Calculations with VASP, using PBEsol, are employed to determine the pressure at which the volume per atom of SiO2 (Pa-3) equals 7.33 Å³ to within 0.01 Å³. Calculations are, however, available only at 0, 1.5, 3 and 6 GPa, so the answer must be drawn from these settings alone.

At 3 GPa, the calculation yields 7.30 Å³. 1.5 GPa is the setting taken next. The reasoning is straightforward: the value is at present too low, and pressure lowers the volume per atom. At 1.5 GPa the calculation gives 7.33 Å³. The target of 7.33 Å³ is thereby met to within the tolerance, and the search stops here.